# Screening films that contain silicon by density of states near the Fermi level

Which of 14 films that contain silicon has a density of states near the Fermi level of 0.38 states/eV per atom, within 0.02 states/eV per atom? We calculate the density of states near the Fermi level for one candidate at a time, using rev-vdW-DF2 in CP2K 2026.2. For each candidate, the mean nearest-neighbour distance is already known from earlier calculations. The table shows these values.

| candidate | crystal structure | film | mean nearest-neighbour distance (Å) |
|---|---|---|---|
| Pt2Si(101) | I4/mmm | 6.6 Å | 2.4182 |
| MoSi2(001) | – | 8 Å, Si at the surface | 2.5723 |
| NiSi2AsP2(010) | – | 11 Å, As at the surface | 2.2856 |
| TaPtWSi2Ge(100) | – | 8 Å, Pt at the surface | 2.6411 |
| Hf2Nb3W3Si6Ge4(100) | – | 12 Å, Hf at the surface | 2.6578 |
| MoSiGe(001) | – | 8 Å, Ge at the surface | 2.6186 |
| AlMoSi(001) | – | 8 Å, Al at the surface | 2.6013 |
| WSi2(001) | I4/mmm | 11.7 Å | 2.5845 |
| WSiGe(110) | I4mm | 9.2 Å | 2.5567 |
| Pt2SiGe(010) | Pmc2_1 | 18.1 Å | 2.4308 |
| Ti2SiGe(010) | – | 7 Å, Ge at the surface | 2.6423 |
| MoSiAs(001) | – | 8 Å, As at the surface | 2.6353 |
| NbWSi2Ge2(100) | – | 12 Å, Ge at the surface | 2.6292 |
| NiSi2P3(010) | – | 11 Å, P at the surface | 2.2468 |

Among films that contain silicon, a larger mean nearest-neighbour distance mostly goes with a higher density of states near the Fermi level. This is known from earlier results. It guided my choice. The first candidate is Pt2Si(101). Its density of states near the Fermi level comes out as 0.23 states/eV per atom. Since the result is too low, we look for a larger mean nearest-neighbour distance. WSiGe(110) has 2.5567 Å. Its result is 0.62 states/eV per atom. We draw a straight line through the last two results. It meets the target at a mean nearest-neighbour distance of about 2.4715 Å. The nearest remaining crystal is Pt2SiGe(010) (2.4308 Å). Its result is 0.41 states/eV per atom. After three runs, the search did not find the wanted crystal. Its mean nearest-neighbour distance should lie between 2.4182 Å and 2.4308 Å, given the search rule and the results so far. We have no untried candidate with a mean nearest-neighbour distance in that range. Of the crystals we tried, Pt2SiGe(010) came closest, with 0.41 states/eV per atom.